Finding the biaxial strain in the (010) plane at which IrRu3O8 (Cmmm) reaches a given density

The task is to determine at which biaxial strain in the (010) plane the density of IrRu3O8 (Cmmm) comes to 7.885 g/cm³ within 0.020 g/cm³. Each run is a MACE-MPA-0 calculation in MACE. Only the settings -2, -1, 0, +1 and +2 % are open to calculation, so the search proceeds over this list alone.

Starting at 0 %, we find 7.847 g/cm³. At this stage the value is too low. It is known that stretching a crystal usually lowers its density, and so the setting -1 % should bring the value closer to the target. The run gives 7.940 g/cm³. The search therefore ends without a setting that satisfies the tolerance. Between the neighbouring settings -1 % and 0 % the result passes through the target of 7.885 g/cm³, but neither run lands close enough to it. The best we can offer is 0 %, with 7.847 g/cm³. Interpolating linearly between the two results, we would expect to reach the target at about -0.4 %.